**Biaxial strain in the (0001) plane as a means of setting the minimum direct gap of LuYO3 (P3m1)**

Using Quantum ESPRESSO with HSE06, we determine the biaxial strain in the (0001) plane at which the minimum direct gap of LuYO3 (P3m1) comes to 6.133 eV, allowing a tolerance of 0.005 eV. The geometries were taken from a preceding relaxation with PBEsol. Runs are limited to -1, 0, +1 and +2 %, and no intermediate settings are available.

Starting at +2 %, we obtain 6.037 eV. A value that is too low at the outermost setting leaves only one direction for the search. The next run therefore used +1 %, and the value obtained was 6.061 eV. Since the last step moved toward the target but fell short, the next setting is −1 %, further along. The result is 6.135 eV. This lies within the tolerance, and the search is complete after three runs in total.